Task: among 12 crystals of space group P3m1, find one with an elastic constant C11 of 154.2 GPa (tolerance 5.0 GPa). Method: vdW-DF-cx, in SIESTA 5.4.2, one candidate per run. For each candidate, the mean nearest-neighbour distance is already available from earlier calculations:

```
candidate,mean nearest-neighbour distance (Å)
CdSn2Se2S,2.88
MgZnSe2,2.51
ZnCdSe2,2.52
SrCdSnH2,2.06
Cd2HgSeS2,2.58
Ga3InTe2Se2,2.59
PtSeS,2.47
Zn2NCl,2.05
ZnSiN2,1.79
CdZnS2,2.40
Al3SbAs2,2.51
BaAlSiH,2.16
```

The choice is guided by earlier results for crystals of space group P3m1, in which those with a larger mean nearest-neighbour distance mostly have a lower elastic constant C11.

First candidate: Al3SbAs2, with an elastic constant C11 of 115.8 GPa. The result falls short of the target. Next: CdZnS2, whose mean nearest-neighbour distance is smaller (2.40 Å). Result: 93.3 GPa. Against the rule of thumb, CdZnS2 moved the result away from the target. Mean nearest-neighbour distance alone does not decide, and the search goes on. Since the last result is too low, the next candidate has a smaller mean nearest-neighbour distance: BaAlSiH, at 2.16 Å, giving 132.8 GPa. The last two results, joined by a straight line, place the target near a mean nearest-neighbour distance of 2.03 Å. Zn2NCl, with 2.05 Å, comes nearest and gives 150.7 GPa. This meets the target of 154.2 GPa, so the search ends with this crystal.